### Zn2GaIn3O8 (R-3m): the biaxial strain in the (0001) plane that gives the wanted density

At which biaxial strain in the (0001) plane does the density of Zn2GaIn3O8 (R-3m) come to 6.44 g/cm³, within 0.02 g/cm³? This is determined with PBEsol in Quantum ESPRESSO. No settings other than -2.4, -1.2, 0, +1.2 and +2.4 % were considered in the runs.

A first run at 0 % gives 6.61 g/cm³. It is known that stretching a crystal usually lowers its density. As the current value is too high, +2.4 % is run next and gives 6.43 g/cm³. With this, the tolerance is satisfied. In total, two runs were made. For exactly 6.44 g/cm³, interpolation between the runs suggests a setting of about +2.27 %.